### Thickness of a film with (110) faces and the minimum direct gap of SrS (rock salt)

The aim was to find the thickness of a film with (110) faces at which the minimum direct gap of SrS (rock salt) reached 2.74 eV, within 0.03 eV. Each run was a revPBE+D3(BJ) calculation in CP2K 2026.2. The settings open to the runs were limited to 4.2, 8.5, 12.7 and 16.9 Å.

The first run, at 8.5 Å, gave 2.33 eV.

The value fell short of the target, and one run alone gave no direction. A run at 12.7 Å followed and gave 2.26 eV.

The step had been in the wrong direction. A run at 4.2 Å, on the opposite side, gave 2.73 eV.

Since this lay within the tolerance, the search was complete.

The table below lists all runs described above, in the order in which they were made.

\begin{tabular}{lr}
\hline
thickness (Å) & minimum direct gap (eV) \\
\hline
8.5 & 2.33 \\
12.7 & 2.26 \\
4.2 & 2.73 \\
\hline
\end{tabular}